For Sr5Si3 (I4/mcm), the aim is a volume per atom of 32.94 Å³, within 0.03 Å³, and the quantity to be varied is the biaxial strain in the (001) plane. The calculations were carried out at the PET-OMat-S level in UPET. Calculations are, however, available only at 0, +0.5, +1 and +1.5 %, so the answer must be drawn from these settings alone.

Starting at 0 %, one obtains 32.53 Å³. Because stretching a crystal usually gives it more volume, a value that is too low indicates which side of the range to explore. The next run, at +0.5 %, yields 32.72 Å³. Taking the last two results to lie on a straight line gives an estimate of about +1.08 %, and the run is made at the nearest available setting, +1 %. It gives 32.95 Å³. With the target met to within the tolerance, nothing further is required.